**A target longitudinal speed of sound among crystals of space group I-42m**

We search 11 crystals of space group I-42m for one with a longitudinal speed of sound of 5.624 km/s, within 0.090 km/s. One candidate at a time is calculated with PBEsol in the unnamed code. The table below lists the volume per atom for each candidate. These values come from earlier calculations.

\begin{tabular}{lr}
\hline
candidate & volume per atom (Å³) \\
\hline
Mg2AlAuTe4 & 31.305 \\
AlCd2AuSe4 & 25.895 \\
MgCu2SiSe4 & 21.564 \\
Zn2AlAgO4 & 12.065 \\
SrCu2SiS4 & 19.169 \\
Al4GeSb2Se & 26.376 \\
LiMg2InS4 & 22.517 \\
Al2CuAgS4 & 19.294 \\
TlAgHg2Te4 & 34.296 \\
KMg2GaS4 & 22.744 \\
Mg2ZnHgTe4 & 32.157 \\
\hline
\end{tabular}

Earlier results for crystals of space group I-42m show that those with a larger volume per atom mostly have a lower longitudinal speed of sound. This rule guides the choice of the next candidate. Candidate 1 is KMg2GaS4, with a calculated longitudinal speed of sound of 4.923 km/s. The value is short of the target, so a crystal with a smaller volume per atom comes next. For SrCu2SiS4, with 19.169 Å³, the result is 4.857 km/s. The result for SrCu2SiS4 moved away from the target, against the rule of thumb. So the volume per atom does not decide everything. The search continues. To raise the result, we choose a smaller volume per atom. The candidate Zn2AlAgO4 (12.065 Å³) gives 5.575 km/s. This crystal meets the target of 5.624 km/s within the tolerance. The search ends here, after three runs.